Runs at different values of the pressure were performed with EAM in LAMMPS in order to bring the volume per atom of Ru (hcp) to 13.403 Å³, within 0.006 Å³. Runs are possible at 0, 2.5, 5, 7.5 and 10 GPa only, and no other settings were considered.

The initial run is performed at 10 GPa and gives 13.384 Å³. The last value was found to be too low. This points to the side of 5 GPa, because pressure lowers the volume per atom, and a value of 13.453 Å³ was obtained with that setting. The last two runs define a straight line that meets the target near 8.6 GPa. The closest setting that can be used is 7.5 GPa, which gives 13.415 Å³. Between the neighbouring settings 7.5 GPa and 10 GPa, the calculated values enclose the target of 13.403 Å³, yet neither is close enough to it. Of the two, 7.5 GPa is closer, giving 13.415 Å³. The target is estimated by linear interpolation to be reached near 8.5 GPa.